Find the share of Cd replaced by Zn for which the lattice parameter c of Cd2HgO3 (R-3m) equals 26.3884 Å, within 0.0600 Å. The calculations use PBEsol and run in the unnamed plane-wave code. Only the following settings can be computed: 0, 25, 50, 75 and 100 %.

First, a run at 50 %. This gives 26.0402 Å. This is too low. One run does not show which way to go. So a second run is made at 25 %. It gives 26.3695 Å. The target of 26.3884 Å is reached within the tolerance. The search ends after two runs.